So for Si (diamond), we're looking for the biaxial strain in the (001) plane where the volume per atom comes out at 19.934 Å³, within 0.020 Å³. The runs are LDA, done in SIESTA. Runs are possible at -1, -0.5, 0, +0.5 and +1 %. That's the full list.

Let's begin at -1 %. We get 19.702 Å³.

Right now we are too low. Here is the physics: stretching a crystal usually gives it more volume. That points to 0 %. The result is 19.944 Å³.

That is inside the tolerance. We end the search after two runs.